### Finding a wanted transverse speed of sound among crystals of the NiAs type

We search 10 crystals of the NiAs type for one with a transverse speed of sound of 3.6 km/s, within 0.1 km/s. Each candidate is calculated in turn with PBE in CP2K.

The known mean atomic mass of each candidate is given in the following table.

| candidate | mean atomic mass (u) |
|---|---|
| PtSi | 112 |
| ZrN | 53 |
| TaN | 97 |
| NbAs | 84 |
| YN | 51 |
| HfC | 95 |
| CdTe | 120 |
| PbS | 120 |
| HfN | 96 |
| MoN | 55 |

The choice is guided by a trend seen in earlier results for crystals of the NiAs type: a higher mean atomic mass mostly means a lower transverse speed of sound.

Our first choice is YN, with a result of 3.9 km/s. Too high, so we pick a higher mean atomic mass. For MoN, with 55 u, we get 3.7 km/s. This is the crystal we were after, which ends the search after two runs.